To find the biaxial strain in the (001) plane at which ZrHfAl2Ni2 (Amm2) has a strain normal to the plane of 0.7 % (within 0.2 %), I ran a series of PBEsol calculations with VASP. We can run the calculation at -2, -1, +1 and +2 % and at no other setting.

The first run, at -2 %, gives 1.7 %.

The value so far is too high, and since a crystal that is stretched in a plane usually gets thinner across it, the next setting to try is -1 %, which gives 0.8 %.

The result is within the tolerance, which ends the search after two runs.